### Tuning AlGa6SbAs6 (Cm) to a target mean nearest-neighbour distance by way of the pressure

For AlGa6SbAs6 (Cm), the pressure is varied until the mean nearest-neighbour distance is 2.470 Å within 0.003 Å. Each run is a GFN1-xTB calculation in tblite. We can run at 0, 1, 2 and 4 GPa, nothing in between.

At 0 GPa the result is 2.483 Å. Current result too high, and pressure usually brings the atoms closer together, so the search moves to 2 GPa. Result: 2.457 Å. By a straight line through the last two points, the target lies at about 1.0 GPa. The run at 1 GPa, the closest setting available, gives 2.470 Å. Close enough to 2.470 Å, and the search stops here.

Table of these runs, chronological:

```
pressure (GPa)  mean nearest-neighbour distance (Å)
0                                             2.483
2                                             2.457
1                                             2.470
```